**Matching a wanted maximum zone-centre phonon frequency without LO shift within crystals of space group C2/c**

The maximum zone-centre phonon frequency without LO shift should be 1132.1 cm⁻¹, within 20.0 cm⁻¹. Candidates: 11 crystals of space group C2/c, calculated in turn with SevenNet-l3i5 in SevenNet. Each candidate's volume per atom is already known from earlier calculations, as listed below.

```
candidate,volume per atom (Å³)
ScAuO3,13.41
CdSi2SnO6,13.37
Sr3Si2As4,27.59
In2CuSn2,24.32
Sr3Si2Sb4,32.72
CdCoO3,11.63
GaAuO3,12.71
LuAlSi2O7,11.46
CaPb2O5,16.16
Ga2Ge2O7,12.56
Sr3Si2P4,25.22
```

Earlier results for crystals of space group C2/c show that those with a larger volume per atom mostly have a lower maximum zone-centre phonon frequency without LO shift. This guides the choice of the next candidate.

The first candidate is CdSi2SnO6. Its maximum zone-centre phonon frequency without LO shift comes out as 968.8 cm⁻¹. The result is too low. Moving to a smaller volume per atom, CdCoO3 at 11.63 Å³ gives 568.1 cm⁻¹. The result for CdCoO3 moved away from the target, against the rule of thumb. Volume per atom is not all that counts. The search continues. To bring the value up, LuAlSi2O7 is chosen for its smaller volume per atom (11.46 Å³). Result: 1128.3 cm⁻¹. This crystal meets the target within the tolerance. The search stops here.